## Share of W replaced by Mo as a handle on the mean nearest-neighbour distance of YTaW4 (F-43m)

The question here is which share of W replaced by Mo brings the mean nearest-neighbour distance of YTaW4 (F-43m) to 2.8193 Å, with a tolerance of 0.0010 Å. The runs were done with PBEsol in VASP 6.6.1. Runs are possible only at the following settings: 0, 25, 50, 75 and 100 %.

The first run, at 100 %, gives 2.8145 Å.

An extreme setting was used first, and the result was too low. The remaining candidates all lie on one side of it. Next is 50 %, with a result of 2.8188 Å.

This meets the target of 2.8193 Å within the tolerance, so no further runs are needed. In total the search took two runs.